We searched for the pressure that brings the mean nearest-neighbour distance of CsVMo2O8 (P-3m1) to 1.875 Å within 0.002 Å, using PBEsol in VASP. Runs are available only at 0, 2, 4 and 8 GPa.

First result: 1.860 Å, at 8 GPa.

The value so far is too low. Since pressure usually brings the atoms closer together, the next setting is 4 GPa, which gives 1.875 Å.

This lies close enough to the target of 1.875 Å, and the search is complete after two runs.